I wanted to know at which biaxial strain in the (0001) plane the minimum direct gap of Zn3HgS4 (P3m1) would come to 0.790 eV, within 0.004 eV. This was worked out with PBEsol calculations in VASP. Calculations could be done only for the settings -2, -1, 0, +1 and +2 %, and no values between or beyond these were available.

The search began at 0 %, with a result of 0.815 eV. The value was above the target. Since one run could not show the direction, a second run was made at +1 %, which gave 0.830 eV. From a straight line through the two most recent runs, the target lay at about -1.7 %. The next run was made at -2 %, the nearest available setting, and gave 0.748 eV. With the target between the results at -2 % and 0 %, the next setting was -1 %, between those two. The run gave 0.789 eV. Since this lay within the tolerance, no further runs were needed, and four runs had been made in total. Interpolating between the runs, exactly 0.790 eV would have been reached at about -0.96 %.

All the runs described above are listed in the table below, in the order in which they were carried out.

```
strain (%)  minimum direct gap (eV)
0                             0.815
1                             0.830
-2                            0.748
-1                            0.789
```